This search goes through 8 crystals that contain zirconium to find one whose band gap is 3.4 eV, within 0.1 eV. Candidates are run one at a time with SCAN in VASP 6.6.1. The relaxation of the structures was carried out with LDA, before the calculations reported here.

To guide the choice, here is the mean atomic mass of every candidate, known before the search.

\begin{tabular}{lr}
\hline
candidate & mean atomic mass (u) \\
\hline
Zr2GeSnO8 (Immm) & 42 \\
ZrHfN2 (P-6m2) & 74 \\
ZrTiO4 (Pc) & 34 \\
ZrHf2Nb3N6 (P3m1) & 68 \\
BaZrO3 (cubic perovskite) & 55 \\
Ba2ZrTiO6 (P4/mmm) & 51 \\
ZrTaN2 (P-6m2) & 75 \\
ZrRu2MoN2 (P4mm) & 70 \\
\hline
\end{tabular}

The search is guided by a trend seen in earlier results for crystals that contain zirconium. Those with a higher mean atomic mass mostly have a smaller band gap. We start with Zr2GeSnO8, which gives 2.5 eV. Since the value is too low, we pick ZrTiO4, whose mean atomic mass is lower at 34 u. The calculation gives 3.4 eV. That settles it after two runs: this crystal is the one we were looking for.